Which biaxial strain in the (010) plane gives CrNiPdPt (P2/m) a volume per atom of 13.50 Å³, within 0.02 Å³? Calculations with SevenNet-l3i5 in SevenNet 0.13.0 will tell us. Before guessing, remember that the setting can only be -1.6, -0.8, 0, +0.8 and +1.6 %, because those are the runs we are able to do.

At +0.8 %, the first calculation comes out at 13.69 Å³.

With the value too high, and given that stretching a crystal usually gives it more volume, the next setting to try is 0 %. It gives 13.59 Å³.

Put a straight line through the last two results and it crosses the target around -0.72 %. The closest setting on offer is -0.8 %, which gives 13.49 Å³.

So we are within the tolerance of the target and can stop here.